This search looks for the pressure that brings the lattice parameter c of Cd4Te2SeS (Pm) to 8.965 Å within 0.006 Å, using VASP with PBE. Calculations are possible at 0, 0.5, 1, 1.5 and 2 GPa, and at no other settings.

At 0 GPa, the first calculation comes out at 8.995 Å. Running 1 GPa next gives 8.930 Å. This setting was chosen because the value was too high and pressure usually shortens the lattice parameters. Going by a straight line through the two latest results, the target should be at roughly 0.46 GPa. So we take 0.5 GPa, the nearest available, and obtain 8.962 Å. The result falls within the tolerance, which completes the search.

The table below lists every run described above, in the order they were carried out.

```json
[
  {"pressure (GPa)": 0, "c (Å)": 8.995},
  {"pressure (GPa)": 1, "c (Å)": 8.930},
  {"pressure (GPa)": 0.5, "c (Å)": 8.962}
]
```